The elastic constant C13 of GeO2 (rutile) is to be brought to 155.2 GPa, within 0.9 GPa, by choosing the biaxial strain in the (001) plane. The calculations use Quantum ESPRESSO with PBEsol. Calculations can be done at 0, +0.5, +1 and +1.5 % and at no other setting.

A first calculation at 0 % yields 167.5 GPa. A value that is too high at the outermost setting leaves a single direction open. The search therefore continues with +0.5 % and obtains 161.6 GPa. A straight line through the two latest results crosses the target near +1.04 %. The closest available setting is +1 %, and it yields 155.8 GPa. This is within the tolerance, and the search ends.